This section traces a search for the pressure at which the volume per atom of V2Cu3Ir3 (P-4m2) equals 12.51 Å³, within 0.05 Å³, based on PET-OMat-S calculations performed in UPET. No settings other than 0, 5, 10, 15 and 20 GPa were considered in the runs.

At 0 GPa, the initial run returns 13.22 Å³.

The current value is too high, and the physics offers a clear guide here: pressure lowers the volume per atom. Following this, the search turns to 5 GPa, where the value is 12.94 Å³.

Fitting a straight line to the last two results gives an estimate of about 12.7 GPa. The nearest available choice is 15 GPa, where the calculation returns 12.48 Å³.

With the result now inside the tolerance, the search ends. It required three runs in all.